We search 11 crystals that contain tin for one whose effective electron mass equals 0.590 mₑ within 0.020 mₑ. Each candidate in turn gets a calculation with PBE in GPAW. The following table collects the band gap of the candidates, as earlier calculations give it.

| candidate | band gap (eV) |
|---|---|
| RbTlSn2I6 (P4/mmm) | 0.42 |
| SiGe2SnO8 (Cmm2) | 1.40 |
| Ge3Sn3N8 (C2) | 0.40 |
| HfSnS4 (Pc) | 0.40 |
| MgSi2SnO7 (C2) | 3.39 |
| ZrHf2SnO8 (I-42m) | 3.67 |
| Rb2Sn4Br5Cl5 (Cm) | 2.81 |
| ZrSnPb2O6 (P4mm) | 2.21 |
| SiSn2PbO8 (C2) | 0.45 |
| Cd4SiSnO8 (F-43m) | 0.44 |
| NaSn2BiO6 (P4mm) | 1.40 |

The choice follows a trend from earlier results for crystals that contain tin: those with a larger band gap mostly have a larger effective electron mass.

A first calculation for SiGe2SnO8 yields 0.231 mₑ.

A larger band gap should raise the value, so we try ZrHf2SnO8 (3.67 eV) and find 0.835 mₑ.

A straight line through the last two results puts the target at a band gap of about 2.75 eV. Among the crystals left, Rb2Sn4Br5Cl5 comes nearest with 2.81 eV, and it gives 0.577 mₑ.

This value meets the target of 0.590 mₑ, so the search has found its crystal.